I am searching 8 crystals that contain phosphorus for a minimum direct gap of 0.4 eV, within 0.1 eV, calculating one candidate at a time with PBE0 in VASP. The crystal structures had been relaxed with PBEsol before these calculations. The table below gives the mean atomic mass of each candidate, which I already had.

| candidate | structure | mean atomic mass (u) |
|---|---|---|
| GaInP2 | R3m | 61.62 |
| AlGa3P4 | P-4m2 | 45.01 |
| GaBPN | P3m1 | 31.38 |
| CaZn2P2 | P-3m1 | 46.56 |
| InBPN | P3m1 | 42.65 |
| AlBPN | P3m1 | 20.69 |
| In6SbAs2P3 | P3m1 | 87.79 |
| AlPS4 | I-4 | 31.03 |

Among crystals that contain phosphorus, a higher mean atomic mass has mostly gone with a smaller minimum direct gap in earlier results, so I let that guide the choice.

I started with AlGa3P4 and got 3.0 eV. That is too high, so next is a crystal with a higher mean atomic mass: In6SbAs2P3, at 87.79 u. It gives 0.4 eV. This is within tolerance, so the search ends here after two runs.